### Screening crystals of space group P4/mmm for a chosen value of the net spin moment per atom

The task is to find, among 11 crystals of space group P4/mmm, a crystal whose net spin moment per atom is 0.85 μB to within 0.03 μB. Candidates are computed one by one with PBE in GPAW.

For reference, the table below lists the density of states near the Fermi level of every candidate, taken from earlier calculations.

| candidate | DOS within 0.2 eV of the Fermi level (states/eV per atom) |
|---|---|
| AlCo2Cu | 1.262 |
| LaVSO2 | 0.558 |
| K2LiFeH6 | 0.527 |
| TiTaAg2 | 0.931 |
| VWN2 | 0.729 |
| Ba2NbRuO6 | 0.258 |
| Co2IrRu | 1.270 |
| Ba2TaRuO6 | 0.285 |
| MnFeNi2 | 0.775 |
| Sr2VSbO6 | 0.218 |
| CoNiPd2 | 1.525 |

Among crystals of space group P4/mmm, a higher density of states near the Fermi level has mostly gone together with a larger net spin moment per atom in earlier results, and we use this to choose.

We start with Ba2NbRuO6, whose net spin moment per atom comes out as 0.13 μB. That is too low, so next we take a crystal with a higher density of states near the Fermi level: TiTaAg2, whose density of states near the Fermi level is 0.931 states/eV per atom. It gives 0.19 μB. To bring the value up, we pick CoNiPd2, whose density of states near the Fermi level of 1.525 states/eV per atom is higher. This yields 0.84 μB. This is the crystal we were looking for, and the search ends here.